### Finding a wanted band gap within crystals that contain magnesium

Among 10 crystals that contain magnesium, one with a band gap of 1.7 eV, within 0.1 eV, was sought. Candidates were calculated one after another with LDA in VASP. Structure relaxation had been done earlier with r2SCAN. Each candidate's mean atomic mass was available in advance and is tabulated here.

| candidate | structure | mean atomic mass (u) |
|---|---|---|
| MgCdPb2N4 | I-4 | 76 |
| MgCN2 | R-3m | 16 |
| CaMgC4 | Cmmm | 19 |
| MgZn2C3N6 | C2/m | 23 |
| MgBeC4 | Cmmm | 14 |
| Mg2Zn2SeS3 | P3m1 | 44 |
| Mg6PdSb | Amm2 | 47 |
| MgBiSbO6 | P4_2nm | 50 |
| Mg3N2 | R-3c | 20 |
| MgBi2O6 | P4_2/mnm | 60 |

Earlier results for crystals that contain magnesium showed that those with a higher mean atomic mass mostly had a smaller band gap. This trend guided the choice of candidates.

1. First, MgZn2C3N6 was calculated. Its band gap came out as 2.3 eV.
2. The result lay above the target. The next candidate, Mg2Zn2SeS3, had a higher mean atomic mass (44 u) and gave 1.7 eV.

This crystal met the target, so the search stopped here.